**Searching crystals that contain strontium for a given density of states at the Fermi level**

Which of 12 crystals that contain strontium has a density of states at the Fermi level of 0.282 states/eV per atom, within 0.020 states/eV per atom? I calculate the density of states at the Fermi level with PBEsol in the unnamed plane-wave code, one candidate at a time. I start from the mean nearest-neighbour distance of each candidate, known from earlier calculations:

```
candidate,structure,mean nearest-neighbour distance (Å)
Sr2Mn2ZnBi3,I4mm,2.93
CsSrGa4H4,P2/m,1.87
SrZr3O6,P4/mmm,2.20
Sr2Mn2ZnSb3,I4mm,2.86
SrHf3O6,P4/mmm,2.19
SrSc2NbO6,R32,2.00
Sr2Mn2ZnAs3,I4mm,2.70
SrZrC4,C2/m,1.69
SrZrSi2,Amm2,2.66
SrNiCuAs2,I-4m2,2.56
SrRuO3,cubic perovskite,2.12
SrNbO3,cubic perovskite,2.18
```

Among crystals that contain strontium, a larger mean nearest-neighbour distance mostly goes with a higher density of states at the Fermi level, as earlier results show. This tells me which candidate to try.

I start with Sr2Mn2ZnSb3, whose density of states at the Fermi level comes out as 0.654 states/eV per atom. Too high, so the next candidate should have a smaller mean nearest-neighbour distance. I pick SrSc2NbO6, with 2.00 Å, which gives 0.576 states/eV per atom. That is too high, so I turn to a crystal with a smaller mean nearest-neighbour distance: SrZrC4, whose mean nearest-neighbour distance is 1.69 Å. It gives 0.273 states/eV per atom. That matches the target of 0.282 states/eV per atom, and I stop after three runs.